For Ti3AlN (Pm-3m), the share of Al replaced by In was sought at which the calculated mean nearest-neighbour distance equals 2.2745 Å within 0.0020 Å. All runs used PBE in VASP. At 0, 25, 50, 75 and 100 %, and at no other setting, runs could be performed.

At 25 %, the initial value is 2.2420 Å. One value that is too low does not indicate how the setting should change, so 0 % is tried next and gives 2.2348 Å. The last step went the wrong way, so the next run is at 50 %, on the other side, and gives 2.2467 Å. A further step in the same direction, to 75 %, gives 2.2634 Å. Next, 100 % is chosen as the available setting nearest to 92 %, where a straight line through the last two results meets the target. It gives 2.2744 Å. Since this is within the tolerance, no further runs are needed, and the search is complete after five runs.